The lattice parameter b of YSc4In3N8 (Pm) as a function of share of In replaced by Al

Calculations with PBEsol, done in VASP 6.6.1, are used to find the share of In replaced by Al at which the lattice parameter b of YSc4In3N8 (Pm) comes to 3.101 Å, within a tolerance of 0.008 Å. For reference, the available settings are 0, 33.3, 66.7 and 100 %, and no others.

At 66.7 %, the first calculation yields 3.148 Å.

Since the result is too high and the direction is not yet known, the next run is at 33.3 %. It yields 3.200 Å.

A straight line through the last two runs reaches the target at about 97 %. The nearest available setting is 100 %, which gives 3.100 Å.

This falls within the tolerance, so the search is complete.